## Selecting among crystals of two elements a crystal with a chosen mean nearest-neighbour distance

This section shows how to search a set of 16 crystals of two elements for a mean nearest-neighbour distance of 2.66 Å, within 0.04 Å. The mean nearest-neighbour distance of each candidate is calculated in turn with r2SCAN+rVV10+SOC in the unnamed code. We already know the mean atomic mass of all candidates. It is listed below.

```
candidate	mean atomic mass (u)
HfS2 (CdI2 type)	80.87
PbSe (Cmcm)	143.09
InSe (P6_3/mmc)	96.90
InN (wurtzite)	64.41
GeC (Iba2)	42.32
InI (Cmcm)	120.86
MoTe2 (R3m)	117.05
ZrC (NiAs type)	51.62
Si3Ge (P3m1)	39.22
MoTe2 (P6_3/mmc)	117.05
Au3Pd (Pmm2)	174.33
WTe2 (P6_3/mmc)	146.35
PdSi (Pnma)	67.25
BaSi2 (CdI2 type)	64.50
AgAu3 (Pmm2)	174.69
PbSe (rock salt)	143.09
```

Among crystals of two elements, a higher mean atomic mass has mostly gone together with a larger mean nearest-neighbour distance in earlier results. This helps us decide which candidate to try next. Our starting candidate is Si3Ge, whose mean nearest-neighbour distance is found to be 2.37 Å. We are below the target, so we look for a higher mean atomic mass. The choice falls on HfS2, with 80.87 u, which gives 2.54 Å. The result falls short of the target. Following the rule of thumb, we move to a higher mean atomic mass and calculate InSe, whose mean atomic mass is 96.90 u. The result is 2.64 Å. This crystal meets the target within the tolerance, which concludes the search.